The task is to find the biaxial strain in the (010) plane at which the density of ZrHfTi2N4 (Pmmm) reaches 8.12 g/cm³, within 0.02 g/cm³. This is answered by calculations with PBE in VASP. Runs are possible at -0.8, 0, +0.8 and +1.6 %, and at no intermediate or other setting.

Starting at +0.8 %, the calculation gives 7.93 g/cm³. The result so far is too low, and since stretching a crystal usually lowers its density, the setting 0 % is the appropriate next step. It gives 8.03 g/cm³. A linear estimate from the last two results places the target at about −0.72 %. The closest setting available, −0.8 %, gives 8.13 g/cm³. This result is acceptable within the tolerance, which ends the search.

A complete list of the runs, given in the order in which they were performed, is provided in the table below.

| strain (%) | density (g/cm³) |
|---|---|
| 0.8 | 7.93 |
| 0 | 8.03 |
| −0.8 | 8.13 |